### Search among crystals of space group C222 for a given Young's modulus

The question is which of 8 crystals of space group C222 has a Young's modulus of 24.38 GPa, within 6.00 GPa. The Young's modulus is calculated with rigid-ion Morse in LAMMPS, one candidate after the other. Earlier calculations give the volume per atom of every candidate. The values are listed below.

| candidate | volume per atom (Å³) |
|---|---|
| ZrGe2SnO8 | 12.0 |
| Ti3SnO8 | 11.9 |
| Zr3TiO8 | 13.6 |
| Ti2GeO6 | 18.5 |
| Zr2GeO6 | 23.8 |
| Ti2SnO6 | 20.7 |
| Zr2TiSnO8 | 13.3 |
| ZrTi3O8 | 12.1 |

The choice follows a trend seen in earlier results for crystals of space group C222. When the volume per atom is larger, the Young's modulus is mostly lower. First candidate: Ti2SnO6. Result: 36.86 GPa. The result is above the target. Next is Zr2GeO6, whose volume per atom is larger, at 23.8 Å³. It gives 22.94 GPa. This crystal is the match. The search took two runs.